**Which of the crystals that contain sulfur has the wanted volume per atom**

Search over 10 crystals that contain sulfur. Target volume per atom: 25.56 Å³ within 0.30 Å³. Each candidate is a separate PET-OMat-S calculation in UPET 0.3.1.

Candidates and their known mean atomic mass:

| candidate | structure | mean atomic mass (u) |
|---|---|---|
| MgCuSeS | Pmm2 | 50 |
| HfTiPb2S6 | Pmm2 | 83 |
| Cd3HgSeS3 | P3m1 | 89 |
| Zn3Cd3Te2Se2S2 | Pc | 84 |
| Cu2PbS2 | I4/mmm | 80 |
| Cd6Te4SeS | Cm | 108 |
| CuSbS2 | R-3m | 62 |
| Zn3Se2S | I-4m2 | 64 |
| SnS | rock salt | 75 |
| Zn6Se5S | P3m1 | 68 |

Among crystals that contain sulfur, a higher mean atomic mass mostly goes with a larger volume per atom. This is known from earlier results. The search uses it to pick candidates.

First: MgCuSeS. Result: 22.04 Å³. The value is too low, so the search moves to a higher mean atomic mass. CuSbS2 has 62 u, and its result is 19.02 Å³. Unexpected: CuSbS2 ends up further from the target. The mean atomic mass is not the whole story. The search continues. As the result is too low, we proceed to Zn3Cd3Te2Se2S2, whose mean atomic mass of 84 u is higher. The calculation gives 27.22 Å³. Drawing a straight line through the last two results gives a mean atomic mass of about 80 u. Cu2PbS2, at 80 u, is the nearest candidate left. Its result is 18.13 Å³. Linear estimate from the last two results: mean atomic mass of about 83 u. Nearest remaining candidate: HfTiPb2S6, 83 u. Result: 25.58 Å³. This is the crystal that was looked for. The search ends here.